**The longitudinal speed of sound of ZrInCu2 (Heusler) as a function of pressure**

The question taken up next concerns ZrInCu2 (Heusler): which pressure gives it a longitudinal speed of sound of 5.21 km/s, to within 0.02 km/s? It is settled by calculations with PBEsol in VASP. Calculations are available at 0, 2, 4, 6 and 8 GPa and at no other settings.

Starting at 4 GPa gives a value of 5.12 km/s.

Too low as it stands, the result leaves open which direction to take, so a second calculation follows at 2 GPa. It yields 5.01 km/s.

Fitting a straight line to the last two runs gives an estimate of about 5.6 GPa for the target. With 6 GPa as the nearest available setting, the result is 5.22 km/s.

The target of 5.21 km/s is thereby met within the tolerance, after three runs in all.

The complete sequence of runs, as carried out, is summarised in the following table.

| pressure (GPa) | longitudinal speed of sound (km/s) |
|---|---|
| 4 | 5.12 |
| 2 | 5.01 |
| 6 | 5.22 |